## Biaxial strain in the (001) plane required for a target minimum direct gap of Al2GaSb2As (Imm2)

The biaxial strain in the (001) plane is sought at which Al2GaSb2As (Imm2) has a minimum direct gap of 1.22 eV within 0.01 eV. Each run is an HSE06@PBE calculation in GPAW. Structures had been relaxed with r2SCAN before these calculations. Settings other than 0, +0.5, +1 and +1.5 % are not available.

First run: +0.5 %, with 1.20 eV. The result falls short of the target, and one run cannot show the way, so a run at +1.5 % follows. It yields 1.08 eV. The last step went the wrong way, so the next run is at 0 %, on the other side. It gives 1.22 eV. This meets the target within the tolerance, and no further runs are needed.